This brief records a search for the isotropic strain that brings the energy above the undeformed crystal of Rh (fcc) to 26 meV/atom, to within 5 meV/atom, using r2SCAN as implemented in the unnamed code. The runs were restricted to -3, -2.5, -2, -1.5, -1 and -0.5 %, and no other settings can be evaluated.

Starting at -2 %, the value obtained is 47 meV/atom. At this stage the result is too high. It is known that the energy rises as the crystal is deformed further. The search therefore moves to -0.5 %, where the value is 3 meV/atom. The results at -2 % and -0.5 % enclose the target. The next run, at -1 %, gives 11 meV/atom. Between -2 % and -1 % the target must be crossed, and -1.5 % is therefore taken next. It returns 26 meV/atom. The search is complete after four runs: -1.5 % gives 26 meV/atom, meeting the target.